We searched for the biaxial strain in the (010) plane that gave Cu5AgPt2 (Cmmm) a volume per atom of 13.63 Å³, within 0.01 Å³. The calculations used PBE in SIESTA 5.4.2. The available settings were -1.5, -0.75, 0, +0.75 and +1.5 %. No others could be used.

We started at 0 %. The result was 13.69 Å³. Stretching a crystal usually gives it more volume. The value so far was too high, so this fixed the side to search. We ran −0.75 % and obtained 13.63 Å³. That met the tolerance. The search was over after two runs.